# Adjusting strain along [11-20] under uniaxial stress to set the mean nearest-neighbour distance of Ge (P6_3/mmc)

For Ge (P6_3/mmc), the strain along [11-20] under uniaxial stress giving a mean nearest-neighbour distance of 2.4292 Å, within 0.0010 Å, was sought. The runs used Tersoff in LAMMPS 22 Jul 2025. Runs were available for -2.25, -1.5, -0.75 and 0 %, and only for these.

The search began at 0 %, which gave 2.4494 Å.

The result up to this point was too high, and stretching a crystal usually moves its atoms apart. The search accordingly moved to -0.75 %, where the value was 2.4424 Å.

A straight line through the last two runs reached the target at about -2.16 %. The nearest available setting was -2.25 %, which gave 2.4299 Å.

Since this met the target within the tolerance, the search was complete after three runs.